Goal: among 9 crystals that contain tellurium, one with a minimum direct gap of 0.8 eV, within 0.1 eV. The minimum direct gap is calculated per candidate with HSE06+D3(BJ) in the unnamed plane-wave code. Structure relaxation was done separately, with r2SCAN+D3(BJ), before these runs.

The mean atomic mass needs no new calculation. Its values for all candidates are:

```
candidate,mean atomic mass (u)
TeH5C9ClO (P-1),17.2
In2Bi2Sb2Te9 (C2/m),136.0
GeBiTe3 (P-31m),132.9
TiGeTe6 (C2/m),110.8
Te6H2C7 (P-1),56.8
Te3H8C16 (P2_12_12_1),21.6
Te2C (Pnma),89.1
TeH8C13 (P2/c),13.3
Al2GaTe3 (C2/m),84.4
```

Within crystals that contain tellurium, earlier results show that the minimum direct gap is mostly smaller when the mean atomic mass is higher. Candidates are chosen with this in mind.

We start with Te2C and obtain a minimum direct gap of 1.5 eV.

The result exceeds the target. We pick a crystal with a higher mean atomic mass, GeBiTe3 at 132.9 u, and obtain 0.8 eV.

With this result the target of 0.8 eV is met, and the search among the crystals is complete.